This section searches 13 crystals that contain gallium for a bulk modulus of 47.83 GPa ± 1.00 GPa. Calculations use PET-MAD-S 1.6 in UPET, one candidate at a time.

The table lists the volume per atom of every candidate, taken from earlier calculations.

```
candidate      structure  volume per atom (Å³)
Al2GaSb2As            Cm                  27.0
AlGa3SbAs3          Pmm2                  24.2
GaCuSe2            P-4m2                  21.8
GaIn7As4P4          Pmm2                  26.3
AlGaIn2SbAs3          Pm                  27.0
GaP              WC type                  17.4
NbGaS4              R-3m                  19.2
Ga2InCu3Se3S3       P31m                  21.3
Ga3InSb4              Pm                  30.4
AlGaS3                Cm                  19.1
Al4GaAs5             I-4                  22.9
HfZn3Ga3            R-3m                  17.8
GaInBiAs             R3m                  30.2
```

In earlier results for crystals that contain gallium, volume per atom and bulk modulus mostly move in opposite directions: a larger volume per atom means a lower bulk modulus. This informs which candidate is tried.

The search starts with AlGaS3, which gives 77.01 GPa. This is too high, so a crystal with a larger volume per atom is next: GaInBiAs, with 30.2 Å³. It gives 47.14 GPa. The crystal sought has been found, after two runs.